The task: among 11 crystals that contain lead, find a crystal with a minimum direct gap of 2.011 eV, within 0.100 eV. GPAW 26.7.0 with PBE calculates one candidate after another. PBEsol provides the relaxed crystal structures that these calculations start from. The table below lists the mean atomic mass of each candidate, which is already known:

```json
[
  {"candidate": "Pb6TeS5", "structure": "P3m1", "mean atomic mass (u)": 127.6},
  {"candidate": "PbBiClO2", "structure": "Cmcm", "mean atomic mass (u)": 96.7},
  {"candidate": "Pb3Te2Se", "structure": "P-3m1", "mean atomic mass (u)": 159.3},
  {"candidate": "Zn3Pb3Se5S", "structure": "P3m1", "mean atomic mass (u)": 103.7},
  {"candidate": "CsPbI3", "structure": "cubic perovskite", "mean atomic mass (u)": 144.2},
  {"candidate": "Ca2ZrPbO6", "structure": "Fm-3m", "mean atomic mass (u)": 47.5},
  {"candidate": "SnPb3Te2Se2", "structure": "C2/m", "mean atomic mass (u)": 144.2},
  {"candidate": "SrHf2PbO6", "structure": "P4/mmm", "mean atomic mass (u)": 74.8},
  {"candidate": "CdPbSe2", "structure": "P3m1", "mean atomic mass (u)": 119.4},
  {"candidate": "Li2Ta2PbO7", "structure": "I4/mmm", "mean atomic mass (u)": 57.9},
  {"candidate": "NaTlPb2I6", "structure": "P4/mmm", "mean atomic mass (u)": 140.3}
]
```

To choose among the candidates, the search uses what earlier results show for crystals that contain lead, namely that a higher mean atomic mass mostly comes with a smaller minimum direct gap. The first candidate, Zn3Pb3Se5S, gives 0.748 eV. Since the value is too low, we choose Li2Ta2PbO7, with a lower mean atomic mass of 57.9 u. The calculation gives 2.855 eV. A linear estimate gives a mean atomic mass of about 76.2 u. SrHf2PbO6 comes nearest among the remaining candidates, with 74.8 u, and its result is 3.308 eV. With SrHf2PbO6, the result departs from the target despite the rule of thumb, so the mean atomic mass alone does not settle it. A higher mean atomic mass should bring the value down, so we try PbBiClO2 (96.7 u) and find 2.024 eV. With this result, the search has found the crystal it needs.